Finding the biaxial strain in its plane that gives ZrSnSe4 (single layer) a wanted mean nearest-neighbour distance

Here we search for the biaxial strain in its plane that gives ZrSnSe4 (single layer) a mean nearest-neighbour distance of 2.7077 Å, within 0.0010 Å, using PET-MAD-S 1.6 in UPET. The choice is limited to -1.6, -0.8, 0, +0.8 and +1.6 %, the only settings at which runs can be made.

At 0 %, the first result is 2.7010 Å. The value is too low. Since stretching a crystal usually moves its atoms apart, the next setting to try is +1.6 %, which gives 2.7155 Å. Draw a straight line through the last two results: it hits the target near +0.74 %. The nearest setting we can use is +0.8 %, and it gives 2.7082 Å. That is close enough to the target of 2.7077 Å, and we are done after three runs.